Matching the uniaxial stress of Co4Pd (Cmcm) to a target by changing the strain along [100] under uniaxial stress

At which strain along [100] under uniaxial stress does the uniaxial stress of Co4Pd (Cmcm) reach -11.22 GPa, within 0.90 GPa? We answer this with MEAM calculations in LAMMPS 22 Jul 2025. Calculations can be done at -3, -1.5, +1.5 and +3 % only.

The first run, at +1.5 %, gives 4.40 GPa.

The current result is too high. It is known that more stretching needs more tensile stress. This points to -3 %, which gives -10.92 GPa. The value -10.92 GPa at -3 % meets the target of -11.22 GPa. This took two runs.